This section searches for the biaxial strain in the (100) plane that brings the volume per atom of Zn2Al3Ni5 (P4/mmm) to 11.619 Å³, within 0.005 Å³. All runs use PET-OMAD-S in UPET 0.3.1. For this question, the available settings are -1, 0, +1 and +2 %, and we cannot compute any values in between.

We begin with a run at +2 %, which gives 11.723 Å³. So far the result is too high. We know that stretching a crystal usually gives it more volume. This points to 0 %, which yields 11.632 Å³. The last step goes in the right direction but not far enough, so we move on to -1 %. This gives 11.616 Å³. The result falls within the tolerance, so no further run is needed.